Tuning the mean nearest-neighbour distance of LiF (rock salt) by pressure

Looking for the pressure that gives LiF (rock salt) a mean nearest-neighbour distance of 1.95 Å (within 0.01 Å). Using PBEsol in Quantum ESPRESSO. Settings are limited to 0, 3, 6 and 12 GPa. Other values cannot be run.

First run at 3 GPa: 1.97 Å. 12 GPa is next, because pressure usually brings the atoms closer together and the value so far is too high. It gives 1.92 Å. By a straight line through the last two points, the target lies at about 6.6 GPa. The run at 6 GPa, the closest setting available, gives 1.95 Å. That is within the tolerance. We stop here.

Full list of runs, in sequence:

```
pressure (GPa)  mean nearest-neighbour distance (Å)
3                                              1.97
12                                             1.92
6                                              1.95
```